### AlGa2InSb4 (Pmm2): finding the biaxial strain in the (001) plane that gives a chosen mean nearest-neighbour distance

We seek the biaxial strain in the (001) plane at which the mean nearest-neighbour distance of AlGa2InSb4 (Pmm2) comes to 2.6883 Å, within 0.0010 Å. Each run is a calculation with r2SCAN in the unnamed plane-wave code. The available runs are limited to -2.4, -1.6, -0.8 and 0 %.

Starting at -0.8 %, we obtain 2.6807 Å. The current value is too low. Since stretching a crystal usually moves its atoms apart, the setting should move accordingly. The next run uses 0 %. Its value is 2.6887 Å.

This meets the target of 2.6883 Å within the tolerance. The search stops after two runs. An interpolation between the runs places the exact value of 2.6883 Å near -0.040 %.